## Searching among crystals of space group P3m1 that contain carbon for a chosen formation energy

We want to find, among 14 crystals of space group P3m1 that contain carbon, one whose formation energy is 0.16 eV/atom to within 0.03 eV/atom. Each candidate is calculated in turn with rev-vdW-DF2 in VASP 6.6.1.

The following table gives the mean nearest-neighbour distance of the candidates, as found in earlier calculations.

| candidate | mean nearest-neighbour distance (Å) |
|---|---|
| Si7GeC4 | 1.9771 |
| Sn2Te5SeC | 2.8549 |
| SiGe4C3 | 1.9898 |
| Si2Sn3C3 | 2.0033 |
| Si8GeC7 | 1.9244 |
| Si6Ge3Sn2C5 | 2.0648 |
| Ge2PbC3 | 1.9627 |
| TaSi4Ge2C3 | 2.0992 |
| NbSi3C4 | 1.9237 |
| PtSnPbC | 2.3738 |
| AlBCO | 1.7107 |
| TaSi3C4 | 1.9242 |
| Si4GeSnC4 | 1.9861 |
| VSi3C4 | 1.8973 |

Earlier results for crystals of space group P3m1 that contain carbon show that those with a larger mean nearest-neighbour distance mostly have a higher formation energy. This guides the choice of the next candidate. A first calculation for SiGe4C3 yields a formation energy of 0.73 eV/atom. Since the result is too high, we move to AlBCO, whose mean nearest-neighbour distance of 1.7107 Å is smaller. Its result is -1.22 eV/atom. Following a straight line through the previous two results leads to a mean nearest-neighbour distance of about 1.9082 Å, so the next candidate is VSi3C4, at 1.8973 Å. It gives -0.10 eV/atom. Joining the two most recent results by a straight line, the target should lie at a mean nearest-neighbour distance of roughly 1.9406 Å. We therefore try Si8GeC7 (1.9244 Å) and obtain -0.13 eV/atom. The result for Si8GeC7 moved away from the target, against the rule of thumb, so the mean nearest-neighbour distance is evidently not all that matters. Being below the target, this points to a larger mean nearest-neighbour distance, so we try Si7GeC4 at 1.9771 Å. It yields 0.16 eV/atom. This crystal is the one we were looking for, found after five runs.